## Au (bcc): finding the share of Au replaced by In that gives a chosen volume per atom

Which share of Au replaced by In brings the volume per atom of Au (bcc) to 24.05 Å³, within 0.60 Å³? Calculations with PBEsol, carried out in the unnamed code, settle this. The settings open to calculation are 0, 25, 50, 75 and 100 %.

The search starts at 100 %, where the value is 25.88 Å³.

The opening run sat at one end of the range of settings. Its value is too high. This leaves only the settings on one side. The search continues with 50 %, which yields 20.10 Å³.

The last two runs define a straight line. It meets the target at roughly 84 %, so the next run is at 75 %. The value is 22.86 Å³.

The search therefore finds no suitable setting. The target of 24.05 Å³ lies between the results of the adjacent settings 75 % and 100 %. Both lie outside the tolerance. The closer one is 75 %, which yields 22.86 Å³. Interpolating linearly between the two gives about 85 %.